Which of the crystals that contain silicon has the wanted density

The task is to pick from 11 crystals that contain silicon the one whose density is 3.31 g/cm³, to within 0.20 g/cm³. Each candidate in turn is calculated with PBE, using VASP.

The mean atomic mass of every candidate is known in advance. It is listed below.

| candidate | structure | mean atomic mass (u) |
|---|---|---|
| SiB4C | P4/mmm | 13.89 |
| Mo5Si2 | P4/mmm | 76.56 |
| Y2Si2F | P4/mmm | 50.60 |
| AgRu3Si | Pm-3m | 87.83 |
| SiO2 | P6_222 | 20.03 |
| Si3Sn2 | P-62m | 64.33 |
| Y3Si2F | P6mm | 56.98 |
| Si7N | P6/mmm | 26.33 |
| Ag2SiAs2 | P6/mmm | 78.73 |
| Si2Se | P4_2/mmc | 45.05 |
| SiB2 | P6/mmm | 16.57 |

For crystals that contain silicon, earlier results show that a higher mean atomic mass mostly goes with a higher density. This guides the choice. We start with SiB2, which gives 3.03 g/cm³. The value is too low. Next comes SiO2, whose mean atomic mass is higher, at 20.03 u. It gives 2.38 g/cm³. SiO2 breaks the rule, since its result moved away from the target. The mean atomic mass alone does not decide. We continue. Since the value is too low, the next candidate has a higher mean atomic mass. That is Si7N, with 26.33 u. Its result is 2.46 g/cm³. That is too low. So we take a crystal with a higher mean atomic mass: Si2Se, at 45.05 u. It gives 2.28 g/cm³. The result for Si2Se moved away from the target, against the rule of thumb. So mean atomic mass is not all that counts. The search goes on. Since the value is too low, the next candidate has a higher mean atomic mass. That is Y3Si2F, with 56.98 u. Its result is 3.31 g/cm³. This is the crystal we looked for.